To find which of 13 crystals that contain bismuth came to an effective electron mass of 0.785 mₑ, within 0.030 mₑ, candidates were calculated singly in VASP with PBE+D3(BJ).

Below, each candidate is listed with its minimum direct gap, taken from earlier calculations.

```
candidate,minimum direct gap (eV)
Cd3Bi2S2Cl8 (C2/m),2.810
BiTeCl (P6_3mc),1.211
Nb2PbBi2O9 (I4/mmm),2.200
LiBiSO (P4/nmm),1.622
BiSbBr6 (R3),2.382
InBi2SbSe6 (R3m),0.321
Bi2Sb2Te4SeS (Cm),0.299
AuBiH4O4 (P2/m),2.603
BiTeI (P3m1),1.151
Bi2Sb2Te2SeS3 (Cm),0.537
AuBiBr4 (Cmmm),0.530
BiSb3Te3S3 (Cm),0.400
YBiSe2S (R3m),1.199
```

The choice of candidates followed earlier results for crystals that contain bismuth, in which a larger minimum direct gap mostly came with a larger effective electron mass.

For the first candidate, Nb2PbBi2O9, the result was 0.443 mₑ. The result was too low, so a crystal with a larger minimum direct gap was taken next: Cd3Bi2S2Cl8, whose minimum direct gap is 2.810 eV. It gave 0.792 mₑ. As this crystal met the target of 0.785 mₑ, it was taken as the result of the search.